Which biaxial strain in the (001) plane gives ZrO2 (Pca2_1) a volume per atom of 11.492 Å³, within 0.020 Å³? Runs with rigid-ion Morse in LAMMPS settle it. The search is limited to -1, -0.5, 0, +0.5 and +1 %, as runs at other settings are not possible.

At 0 % the result is 11.413 Å³.

The value so far is too low. Since stretching a crystal usually gives it more volume, the next setting is +1 %. It gives 11.573 Å³.

A straight line through the last two runs reaches the target at about +0.49 %. The nearest available setting is +0.5 %, which gives 11.492 Å³.

The result lies within the tolerance, so no further run is needed.